Target band gap of Zn4CdSe2S3 (R3m): scan over share of S replaced by Te

Calculations with LDA in VASP 6.6.1 were used to find the share of S replaced by Te giving Zn4CdSe2S3 (R3m) a band gap of 0.57 eV, within 0.04 eV. Runs were possible only at the following settings: 0, 16.7, 50 and 83.3 %.

The first run, at 0 %, gave 1.23 eV. After the first run at an extreme setting gave a value that was too high, the search was limited to settings on one side. The result for 16.7 % was 0.86 eV. The step had helped but fell short, and a run further on at 50 % gave 0.54 eV. With this the target was reached within the tolerance. The search took three runs in total. By interpolation, 0.57 eV itself corresponded to about 46.9 %.